The objective was a density of 5.06 g/cm³ (tolerance 0.01 g/cm³) for Zr3Al3C5 (P6_3/mmc), adjusted through the biaxial strain in the (0001) plane. Runs were done in the unnamed code with r2SCAN. Runs were restricted to -1, 0, +1 and +2 %.

The search started at 0 %, which gave 5.13 g/cm³.

Because stretching a crystal usually lowers its density, and because the value so far was too high, the search continued with +2 %. This run gave 4.98 g/cm³.

A linear estimate from the last two results put the target at about +0.9 %. The run was made at +1 %, the closest setting, and gave 5.06 g/cm³.

This satisfied the target value, 5.06 g/cm³, within the tolerance. The search was stopped after three runs.